**How the number of layers changes the minimum direct gap of WS2 (R3m)**

The target is a minimum direct gap of 1.929 eV for WS2 (R3m). A deviation of up to 0.020 eV is acceptable. We change the number of layers and calculate with LDA in SIESTA 5.4.2. Keep in mind that only a few settings are available. They are 1, 2, 3 and 5 layers.

Our starting point is 5 layers. There the calculation gives 1.637 eV.

A result that is too low at the outermost setting leaves only one direction open. The subsequent run therefore used 3 layers, for which the value was 1.827 eV.

The result got closer to the target. It still has not reached it. We go on to 2 layers and get 1.923 eV.

2 layers is the answer. It gives 1.923 eV, which meets the target of 1.929 eV. This took three runs.